# Matching a target ionisation energy within films that contain aluminium

The question is which of 10 films that contain aluminium has an ionisation energy of 5.17 eV, within 0.04 eV. The ionisation energy is calculated with PBEsol in Quantum ESPRESSO, one candidate at a time.

The table below lists the mean nearest-neighbour distance for each candidate, taken from earlier calculations.

```
candidate,crystal structure,film,mean nearest-neighbour distance (Å)
AlB2N3(100),I-4m2,4.1 Å,1.58
CaAlAs(11-20),P3m1,5.9 Å,2.64
AlGa5N6(10-10),P31m,4.8 Å,1.86
AlN(110),zinc blende,10.8 Å,1.86
Al2GaInO6(10-10),P-3m1,5.5 Å,1.87
Al2AsP(11-20),R3m,9.9 Å,2.37
AlIn2As3(100),I-4m2,8.4 Å,2.54
LiAlO2(11-20),R-3m,5.6 Å,1.85
AlInCdO4(11-20),R3m,8.3 Å,1.97
Al3Sb2P(100),Cmc2_1,12.5 Å,2.47
```

Among films that contain aluminium, a larger mean nearest-neighbour distance has generally gone together with a lower ionisation energy in earlier results, which helps to decide which candidate to try.

The crystal AlN(110) comes first, and its ionisation energy turns out to be 5.64 eV. As the result is too high, the search moves to a larger mean nearest-neighbour distance and takes AlInCdO4(11-20) (1.97 Å), which comes out at 5.95 eV. Contrary to the rule of thumb, AlInCdO4(11-20) took the result further from the target, which shows that the mean nearest-neighbour distance does not decide the matter alone. The search goes on. As the result is too high, the search moves to a larger mean nearest-neighbour distance and takes Al2AsP(11-20) (2.37 Å), which comes out at 5.49 eV. Since the result lies above the target, the next candidate should have a larger mean nearest-neighbour distance. The crystal AlIn2As3(100), with 2.54 Å, gives 5.01 eV. Following a straight line through the last two results, the target should lie at a mean nearest-neighbour distance of about 2.48 Å. The nearest candidate still available is Al3Sb2P(100), with 2.47 Å, and it gives 5.16 eV. With this the result falls inside the tolerance, which identifies the crystal that was looked for.